**Finding the share of Al replaced by In at which AlN (wurtzite) reaches a set band gap**

We look for the share of Al replaced by In that brings the band gap of AlN (wurtzite) to 1.110 eV, within 0.090 eV, calculating each setting with PBE+D3(BJ) in CP2K 2026.2. The settings available for the runs are 0, 25, 50, 75 and 100 %, and no others.

At 25 %, the first result is 1.389 eV. Too high so far. To learn which way to move, we add a run at 0 %, which gives 4.513 eV. This moved away from the target. We switch to the other side and run at 50 %, which gives 0.947 eV. The target of 1.110 eV lies between the results for 25 % and 50 %, which are neighbouring settings, but neither result is within the tolerance. The closest is 50 %, with 0.947 eV. A straight line between the two results reaches the target at about 41 %.